# Choosing the strain along [010] under uniaxial stress that gives Hf3SiO8 (Immm) a wanted uniaxial stress

We look for the strain along [010] under uniaxial stress at which Hf3SiO8 (Immm) has a uniaxial stress of 6.4 GPa. A deviation of up to 0.7 GPa is accepted. The calculations use PBEsol in VASP 6.6.1. The available settings are limited to -1.6, -0.8, +0.8 and +1.6 %.

The first setting tried is +0.8 %. The calculation gives 3.5 GPa.
The current value is too low. From physics, more stretching needs more tensile stress. The search therefore moves to +1.6 %. This run gives 6.8 GPa.
This is within the tolerance of the target. The search stops here.
Between the runs, the value would be exactly 6.4 GPa at about +1.503 %, by interpolation.